We search 15 crystals that contain selenium for a band gap of 0.829 eV, allowing a deviation of 0.070 eV. The calculations, one candidate at a time, use PBE+D3(BJ) in SIESTA 5.4.2. For each candidate we already know the mean atomic mass, as listed below.

| candidate | structure | mean atomic mass (u) |
|---|---|---|
| Bi3SbTe3Se3 | R3m | 136.8 |
| Mg7PbTe2Se6 | Amm2 | 69.1 |
| Zn4SeS3 | P3m1 | 54.6 |
| GaIn2Se2S | Cm | 81.6 |
| Mg3Ag2Se4 | P-43m | 67.2 |
| Cd3TeSeS | Cm | 96.0 |
| InBi3Te3Se3 | R3m | 136.1 |
| GaInSe2 | P-6m2 | 85.6 |
| CdHg4Se5 | I-4m2 | 131.0 |
| MgZnCd2Se4 | Pm | 78.8 |
| ZnIn2Se4 | I-42m | 87.3 |
| MgZn3Se2S2 | P3m1 | 55.3 |
| GaInSeS | Pm | 73.9 |
| Mg2HgTe2Se | P3m1 | 97.2 |
| Ga2SeS | C2/m | 62.6 |

Earlier results for crystals that contain selenium show that those with a higher mean atomic mass mostly have a smaller band gap, and we use this to guide the choice of candidates.

As a first candidate we take GaIn2Se2S, which gives 0.551 eV. The result lies below the target. Following the rule of thumb, we pick a crystal whose mean atomic mass is lower, namely Mg3Ag2Se4 (67.2 u), and obtain 0.955 eV. A straight line through the last two results puts the target at a mean atomic mass of about 71.7 u. Nearest remaining: GaInSeS (73.9 u), which gives 0.770 eV. This crystal is therefore the one we were looking for, and the search ends here.